## Finding the pressure that sets the Fermi velocity of MoC (WC type)

At what pressure does the Fermi velocity of MoC (WC type) reach 5.56 ×10⁵ m/s, to within 0.01 ×10⁵ m/s? We answer this with calculations using PBE in VASP 6.6.1. The calculations can be carried out only at the following settings: 0, 3, 6, 9 and 12 GPa.

A first calculation at 0 GPa yields 5.50 ×10⁵ m/s. With the first run made at a limit of the range and its value too low, settings on only one side are left for consideration. 6 GPa is selected next. The result is 5.60 ×10⁵ m/s.

A straight line through the last two runs reaches the target at about 3.6 GPa. The nearest available setting is 3 GPa, which gives 5.55 ×10⁵ m/s. This lies within the tolerance, so we are finished after three runs.